## Which of the crystals that contain silicon has the wanted density

Which of 10 crystals that contain silicon gives a density of 2.0 g/cm³? We accept results within 0.1 g/cm³. Calculations use PBE in the unnamed code, one candidate at a time.

Each candidate comes with a known mean atomic mass, shown here.

\begin{tabular}{lr}
\hline
candidate & mean atomic mass (u) \\
\hline
GaSi (P4/mmm) & 49 \\
Ta2SiO3 (P6/mmm) & 73 \\
Si4S (P4/mmm) & 29 \\
CaSi2N3 (P6/mmm) & 23 \\
Si6Ge (P6/mmm) & 34 \\
Si2C (P3\_112) & 23 \\
SiGe3O8 (P-4) & 31 \\
Si3Br (Fm-3m) & 41 \\
Ti5Si (I4/mmm) & 45 \\
NiSi3 (Fm-3m) & 36 \\
\hline
\end{tabular}

Earlier results for crystals that contain silicon show a trend. Those with a higher mean atomic mass mostly have a higher density. We use this to guide the choice. For Ti5Si, the first candidate, we get 3.8 g/cm³. Too high. We move to a lower mean atomic mass and try CaSi2N3 (23 u). The result is 2.0 g/cm³. This crystal meets the target of 2.0 g/cm³ within the tolerance. We stop here, after two runs.